The question is which of 8 platinum-doped crystals that contain nickel has a substitution energy of 0.426 eV, within 0.030 eV. Candidates were calculated one after another with SevenNet-0 using SevenNet 0.13.0.

For each candidate, the distance to the site's neighbours is known from previous calculations and is shown in the table below.

```json
[
  {"candidate": "Al2NiRu", "crystal structure": "Heusler", "defect": "Pt-doped, cell of 32 atoms", "mean distance to neighbours (Å)": 2.608},
  {"candidate": "MgNi", "crystal structure": "CsCl type", "defect": "Pt-doped, cell of 32 atoms", "mean distance to neighbours (Å)": 2.698},
  {"candidate": "NiPdSiGe", "crystal structure": "Pmc2_1", "defect": "Pt-doped, cell of 32 atoms", "mean distance to neighbours (Å)": 2.522},
  {"candidate": "NiRu", "crystal structure": "R-3m", "defect": "Pt-doped, cell of 32 atoms", "mean distance to neighbours (Å)": 2.681},
  {"candidate": "CoNiPdSi6", "crystal structure": "P3m1", "defect": "Pt-doped, cell of 36 atoms", "mean distance to neighbours (Å)": 2.488},
  {"candidate": "FeNi3", "crystal structure": "I4/mmm", "defect": "Pt-doped, cell of 32 atoms", "mean distance to neighbours (Å)": 2.567},
  {"candidate": "InNi3", "crystal structure": "Cu3Au type", "defect": "Pt-doped, cell of 32 atoms", "mean distance to neighbours (Å)": 2.706},
  {"candidate": "CoNiSi4", "crystal structure": "P4/mmm", "defect": "Pt-doped, cell of 24 atoms", "mean distance to neighbours (Å)": 2.479}
]
```

In the search, use was made of the tendency, seen in earlier results for platinum-doped crystals that contain nickel, of a larger distance to the site's neighbours to go mostly with a lower substitution energy.

The calculation for Pt-doped InNi3, taken first, gave -0.463 eV. This result is too low, so a candidate with a smaller distance to the site's neighbours was taken next: Pt-doped FeNi3, with a distance to the site's neighbours of 2.567 Å. It gave 0.407 eV. This crystal is thus the one that was looked for, and no further candidates were calculated.